This record covers a search among 10 crystals of space group Immm for a band gap of 0.555 eV within 0.090 eV. The band gap of each candidate was calculated individually, using PW91 in FLEUR. The geometries used were taken from prior relaxations with PBEsol.

For all candidates, the mean atomic mass was available beforehand, as listed below.

```
candidate  mean atomic mass (u)
MnFe2Co                    56.4
MnFeNi5Pt                  74.9
Ca2CuO3                    31.9
Al2Cu                      39.2
TiGe3O8                    32.8
YIn2N3                     60.1
VNi2                       56.1
Li2PdO2                    30.5
Li2AgCl3                   38.0
SiGe3O8                    31.2
```

Earlier results for crystals of space group Immm showed that those with a higher mean atomic mass mostly had a smaller band gap. This trend was used to choose the next candidate.

The first candidate was MnFeNi5Pt, with a band gap of 0.000 eV. Too low. The next candidate, YIn2N3, had a lower mean atomic mass (60.1 u) and gave 0.530 eV. This crystal satisfied the criterion, and the search was closed.